This section looks for one among 10 crystals of space group R32 with a band gap of 4.62 eV, within 0.20 eV. Candidates are calculated one at a time with PBE in the unnamed plane-wave code.

The table below lists the formation energy of each candidate. These values come from earlier calculations.

| candidate | formation energy (eV/atom) |
|---|---|
| LaTiAl2O6 | −2.8986 |
| Zn5Sn | 0.0910 |
| LaSc2BiO6 | −2.8767 |
| SrGeSe3 | −0.6724 |
| SrGeO3 | −1.9405 |
| RbBe2BO3F2 | −2.8340 |
| LaScAl2O6 | −3.1608 |
| SrGeS3 | −0.7544 |
| BaSr3Si8 | −0.3678 |
| LaYAl2O6 | −3.2578 |

For crystals of space group R32, a higher formation energy mostly goes with a smaller band gap. The search uses this as a guide.

1. The search begins with SrGeS3, which gives 0.00 eV.
2. Since this is too low, LaYAl2O6 is chosen next. Its formation energy, −3.2578 eV/atom, is lower. It gives 4.54 eV.

This crystal fits. Two runs were made in all.